## Finding the biaxial strain in the (001) plane that gives SiGe2Sn (C2/m) a chosen density

At what biaxial strain in the (001) plane does the density of SiGe2Sn (C2/m) come to 4.84 g/cm³, within 0.01 g/cm³? I answered this with PBE calculations in VASP. The calculations were limited to the settings -2, -1, 0, +1 and +2 %. Any answer therefore refers to one of these values rather than to a point in between.

Starting at +2 % gives a value of 4.59 g/cm³.

It is known that stretching a crystal usually lowers its density. As the result up to this point was too low, this pointed towards 0 %, which gave 4.72 g/cm³.

The last two runs, joined by a straight line, point to about -1.8 %. At -2 %, the closest setting to that, the value is 4.84 g/cm³.

This is close enough to 4.84 g/cm³ to meet the tolerance, and so the search ended.

A summary of each run, in the sequence in which they were made, is given in the table below.

| strain (%) | density (g/cm³) |
|---|---|
| 2 | 4.59 |
| 0 | 4.72 |
| -2 | 4.84 |